# Which of the crystals that contain selenium has the wanted elastic constant C13

We seek, among 10 crystals that contain selenium, a crystal with an elastic constant C13 of 31 GPa. A deviation of 1 GPa is accepted. Each candidate is calculated separately with GFN1-xTB, using tblite 0.8.0. We begin with known results. Earlier calculations provide the mean nearest-neighbour distance of each candidate, as listed below.

```
candidate   structure  mean nearest-neighbour distance (Å)
NbMo3Se4S4       P3m1                                2.497
ZnPb4Se5       I4/mmm                                2.905
W2Se3S          P-3m1                                2.486
LiW6Se8           R-3                                2.542
Mo6SbSe8          R-3                                2.635
ZrWSe4          P-6m2                                2.594
WSeS              R3m                                2.455
WSeS            P-6m2                                2.467
Nb4Se3           R-3m                                2.648
WSe2         P6_3/mmc                                2.520
```

For crystals that contain selenium, earlier results indicate that the mean nearest-neighbour distance and the elastic constant C13 tend to rise together. This informs which candidate to try.

The first candidate is WSe2. Its elastic constant C13 comes out as 12 GPa.

Too low. We move to a larger mean nearest-neighbour distance and select Nb4Se3, with 2.648 Å. There the value is 42 GPa.

A straight line through the last two results puts the target at a mean nearest-neighbour distance of about 2.601 Å. Of the remaining candidates, ZrWSe4 comes nearest, at 2.594 Å. It gives 15 GPa.

A straight line through the two latest results suggests a mean nearest-neighbour distance of about 2.626 Å. Since Mo6SbSe8 lies nearest, at 2.635 Å, it is calculated next. The value is 31 GPa.

The result matches the target of 31 GPa. This crystal is the one sought.